Using r2SCAN+D3(BJ) in the unnamed plane-wave code, we look for the pressure that brings the minimum direct gap of Zn2SeS (P3m1) to 2.18 eV, within 0.01 eV. Here the calculation accepts only a few settings, namely 0, 1, 2 and 3 GPa.

At 0 GPa, our first run yields 2.08 eV.

Our first choice is the setting at one end of the range, and the result is too low. Only one side is left to search. We continue with 2 GPa, which gives 2.18 eV. That value lies close enough to the target, 2.18 eV, and we stop after two runs.